Target: a density of 2.49 g/cm³ for SiO2 (P3_221), with a tolerance of 0.01 g/cm³. We vary the biaxial strain in the (0001) plane and calculate each case with PET-OMAD-S in UPET 0.3.1. Only -1, 0, +1 and +2 % are possible settings for a run here.

Starting from 0 %, we obtain 2.58 g/cm³.
The current value is too high, and stretching a crystal usually lowers its density. So the next run uses +2 %. The result is 2.49 g/cm³.
That is inside the tolerance. No further runs are needed.